For Cu (fcc), the pressure is varied until the density comes to 9.52 g/cm³ within 0.01 g/cm³, with each run calculated by PBEsol in Quantum ESPRESSO. At present, the calculations can be carried out at 0, 1.5, 3 and 6 GPa only.

The first run, at 0 GPa, gives 9.38 g/cm³.
Our value at this stage is too low, and pressure raises the density. The next setting is therefore 1.5 GPa, with a result of 9.45 g/cm³.
Using a straight line through the two latest results gives about 3.0 GPa, and the run at 3 GPa, the nearest setting, gives 9.52 g/cm³.
Being within the tolerance, this result concludes the search.